**Search over biaxial strain in the (001) plane for a target density of TiSiO4 (Cmmm)**

We search for the biaxial strain in the (001) plane that brings the density of TiSiO4 (Cmmm) to 4.122 g/cm³ ± 0.010 g/cm³, using r2SCAN in VASP 6.6.1. No settings other than -2, -1, 0, +1 and +2 % can be run.

A first calculation at 0 % returns 4.250 g/cm³.

The current value is too high. It is known that stretching a crystal usually lowers its density. Accordingly, +1 % comes next and yields 4.190 g/cm³.

A linear estimate from the last two points gives about +2.1 %. The closest setting available, +2 %, gives 4.129 g/cm³.

This is within the tolerance, so the search ends after three runs.